Locating a prescribed band gap within a set of crystals that contain chlorine

Which of 11 crystals that contain chlorine has a band gap of 4.05 eV, within 0.20 eV? Calculations with PBEsol in VASP 6.6.1 are run for one candidate at a time.

The table below lists the formation energy for each candidate. These values come from earlier calculations.

```
candidate             formation energy (eV/atom)
SrCl2 (I4_1/amd)                         -2.4823
Ca6As2Br3Cl3 (P-4m2)                     -1.9641
MgZr2P3Cl (P4/mmm)                       -1.0667
Cu2BrCl (P3m1)                           -0.3689
LaClO (P4/nmm)                           -3.2688
Cs2YAgCl6 (Fm-3m)                        -1.9030
Na4BN2Cl (P4/mmm)                        -0.7002
Cs2CdPbCl6 (P4/mmm)                      -1.5220
NaLi5Br2Cl4 (C2/m)                       -1.7870
In2NiCl4 (I4/mmm)                        -0.7110
Cs2Ge2Br3Cl3 (Cm)                        -1.3267
```

Earlier results for crystals that contain chlorine show that the formation energy and the band gap mostly move in opposite directions. This trend guides the choice of candidates.

Na4BN2Cl is calculated first. The result is 1.14 eV. This result is too low. A crystal with a lower formation energy is taken next. This is Cs2YAgCl6, with a formation energy of -1.9030 eV/atom, and it gives 3.69 eV. A linear estimate from the last two results places the target near a formation energy of -2.0728 eV/atom. The closest remaining candidate is Ca6As2Br3Cl3, at -1.9641 eV/atom. Its result is 1.56 eV. The rule of thumb fails for Ca6As2Br3Cl3, whose result lies further from the target. Other factors besides the formation energy must play a role. The search proceeds. Since the result is too low, a candidate with a lower formation energy is chosen. LaClO has a formation energy of -3.2688 eV/atom and gives 3.96 eV. With this result the sought crystal is found. The search is complete.